Among 8 crystals that contain zinc, we seek one whose density equals 4.671 g/cm³ within 0.060 g/cm³. The density is computed with MACE-MPA-0+D3(BJ) in MACE, for a single candidate per run.

The following table gives the known mean atomic mass of the candidates.

| candidate | structure | mean atomic mass (u) |
|---|---|---|
| MgZnO2 | Pm | 30 |
| Zn4SiSnO8 | F-43m | 38 |
| Zn4Se3S | Cc | 66 |
| ZnO | wurtzite | 41 |
| Mg3ZnO4 | Pm-3m | 25 |
| MgZnGe2O6 | R3 | 33 |
| TiZnO3 | C2/m | 32 |
| Zn2CdO3 | Cmc2_1 | 49 |

The choice is guided by earlier results for crystals that contain zinc. In those, crystals with a higher mean atomic mass mostly show a higher density. The first candidate is Zn4SiSnO8. Its density comes out as 5.824 g/cm³. That is too high, so a crystal with a lower mean atomic mass is next: MgZnO2, with a mean atomic mass of 30 u. It gives 4.216 g/cm³. Linear estimate from the last two points: a mean atomic mass of about 32 u. The closest remaining candidate is TiZnO3, at 32 u, and it yields 4.664 g/cm³. Hence this crystal is the one we set out to find, and the search ends.